Searching among crystals that contain selenium for a prescribed formation energy

Calculations with PBE+D3(BJ) in ABINIT 10.8.3 are performed on one candidate at a time to find which of 10 crystals that contain selenium has a formation energy of −0.23 eV/atom, within 0.02 eV/atom.

The table below lists the known mean atomic mass of each candidate.

| candidate | structure | mean atomic mass (u) |
|---|---|---|
| In2SeS | R3m | 85.2 |
| Sb2Te2Se | R-3m | 115.5 |
| In2Sb2Te5Se | R3m | 119.0 |
| Ga2SeS | P-3m1 | 62.6 |
| Ga2Te2Se | R-3m | 94.7 |
| Ga3InSe2S2 | P3m1 | 68.3 |
| Sn2SeS3 | P3m1 | 68.8 |
| As2Te2Se | R-3m | 96.8 |
| Bi2Te2Se | R-3m | 150.4 |
| SiSe2 | CdI2 type | 62.0 |

In earlier results for crystals that contain selenium, crystals with a higher mean atomic mass were mostly found to have a higher formation energy, and this was taken into account in choosing the next candidate.

Calculation of In2SeS as the first candidate yields −0.53 eV/atom.

To raise the result, a crystal with a higher mean atomic mass is selected: In2Sb2Te5Se (119.0 u). Its calculation yields −0.22 eV/atom.

The target of −0.23 eV/atom is reached within the tolerance, and the search was completed after two runs with this crystal.